**Finding the pressure that gives GaCuO2 (P3m1) the wanted volume per atom**

This search looks for the pressure that brings the volume per atom of GaCuO2 (P3m1) to 12.215 Å³, within 0.030 Å³, using PBE in Quantum ESPRESSO. Possible settings: 0, 2, 4 and 6 GPa only.

Run one is at 6 GPa and gives 11.816 Å³. Next run: 2 GPa, chosen because the value is too low and pressure lowers the volume per atom. It gives 12.226 Å³. This is within the tolerance, so the search ends.